AlAs (zinc blende): finding the pressure that gives the wanted band gap

We want the pressure that brings the band gap of AlAs (zinc blende) to 1.403 eV, give or take 0.007 eV. Calculations with PBE, run in Quantum ESPRESSO, are used to find it. Runs can only be done at 0, 2, 4 and 6 GPa. Nothing in between is available.

The first run, at 0 GPa, gives 1.495 eV. As the opening run used the end-most setting and the result was too high, the search can only go one way from here. 4 GPa gave 1.404 eV. That is within the tolerance of the target, so the search stops here after two runs.